## Identification of a crystal with a target minimum direct gap among crystals that contain sulfur

Among 13 crystals that contain sulfur, one is to be found whose minimum direct gap equals 2.22 eV within a tolerance of 0.10 eV. The candidates are calculated one after another, with HSE06@PBE in GPAW. The crystal structures had been relaxed with r2SCAN before these calculations were made. The following table gives the known mean atomic mass of every candidate.

```
candidate          mean atomic mass (u)
LiTaS2 (P6_3/mmc)                 63.00
SrAgSBr (P4/nmm)                  76.86
LiHS (Ama2)                       13.34
BaMgS2O7 (Ama2)                   30.70
Zn3CdTe2S2 (Cmm2)                 78.48
CdHgS2 (Pmn2_1)                   94.28
CdS (P6_3mc)                      72.23
Li2S (P6_3/mmc)                   15.31
ZrSnSe2S2 (P-4)                   72.00
SrGeTeS6 (P312)                   53.36
ZnH2SO5 (P-1)                     19.94
Mg3Se2S (P-3m1)                   43.82
LuAgSeS (I4_1md)                  98.47
```

For crystals that contain sulfur, earlier results indicate that the minimum direct gap is mostly smaller where the mean atomic mass is higher. This trend is used in choosing the next candidate.

1. The first candidate chosen is Li2S. Its minimum direct gap is calculated as 4.64 eV.
2. A value above the target calls for a crystal with a higher mean atomic mass. The choice falls on LiTaS2 (63.00 u), which yields 2.07 eV.
3. A straight-line estimate gives a mean atomic mass of approximately 60.22 u for the target. Of the candidates left, SrGeTeS6 lies nearest, at 53.36 u, and a value of 1.11 eV is found.
4. The rule of thumb is not followed by SrGeTeS6, whose result lies further from the target. Factors other than the mean atomic mass must therefore play a part, and the search is continued. A value below the target calls for a crystal with a lower mean atomic mass. The choice falls on BaMgS2O7 (30.70 u), which yields 2.19 eV.

The crystal sought has thus been found, after four runs.